We search 14 crystals that contain cobalt for a density of 4.984 g/cm³, within 0.200 g/cm³. Each candidate is calculated in turn with PBE in Quantum ESPRESSO.

Each candidate is listed below with its known mean atomic mass.

```
candidate         mean atomic mass (u)
CoNi3Si4 (Pm)                    43.42
MnFeCo2 (Immm)                   57.16
ZrCo (CsCl type)                 75.08
CoRePb2O6 (I4/m)                 75.55
CoNiSi4Ge2 (Pm)                  46.90
CoRu2Mo (P-6m2)                  89.26
Ti3Co2Mo (Fmm2)                  59.57
Fe2Co3Ni3 (R-3m)                 58.07
MnFe3Co2 (Cmmm)                  56.72
Co2NiCu (R-3m)                   60.03
Nb2AlCo (F-43m)                  67.93
Co4RuSi10 (C2/m)                 41.18
MnFeCo2 (P2/m)                   57.16
CoPd (P-3m1)                     82.68
```

In earlier results for crystals that contain cobalt, the mean atomic mass and the density mostly rise together. A higher mean atomic mass thus points to a higher density. This guides the choice.

The first candidate is CoRePb2O6. Its density comes out at 9.791 g/cm³. This is too high. So a crystal with a lower mean atomic mass is next: Co4RuSi10, with a mean atomic mass of 41.18 u. It gives 5.181 g/cm³. This is the crystal that was looked for. The search took two runs.